The task is to find, among 9 crystals that contain tin, one with a maximum zone-centre phonon frequency without LO shift of 146.04 cm⁻¹ within 30.00 cm⁻¹. The maximum zone-centre phonon frequency without LO shift is calculated with LDA in VASP, candidate by candidate.

Earlier calculations give the following mean nearest-neighbour distance for the candidates:

```
candidate	structure	mean nearest-neighbour distance (Å)
Si4GeSn5	Imm2	2.5231
BeSnAs2	R3m	2.3592
Ca2TiSnO6	P4/mmm	2.0876
ZrTiSn2O6	P4mm	2.0166
MnCoAgSn	F-43m	2.6605
GeSnO3	Amm2	1.9539
Si3Ge4Sn	Pmm2	2.4172
BaSn2Bi2	P-3m1	3.1527
Ca2ZrSnO6	P4/mmm	2.1727
```

The choice is guided by earlier results for crystals that contain tin: there, a larger mean nearest-neighbour distance mostly means a lower maximum zone-centre phonon frequency without LO shift. We start with Ca2ZrSnO6. Its maximum zone-centre phonon frequency without LO shift comes out as 873.10 cm⁻¹. This is too high, so next is a crystal with a larger mean nearest-neighbour distance: BaSn2Bi2, with 3.1527 Å. It gives 101.21 cm⁻¹. Below target. The next candidate, MnCoAgSn, has a smaller mean nearest-neighbour distance of 2.6605 Å and gives 198.39 cm⁻¹. With all three runs done, the search has not reached its target of 146.04 cm⁻¹. The mean nearest-neighbour distance sought should fall between 2.6605 Å and 3.1527 Å, as the results and the search rule indicate, but the untried candidates all lie outside that range. The closest value, 101.21 cm⁻¹, belongs to BaSn2Bi2.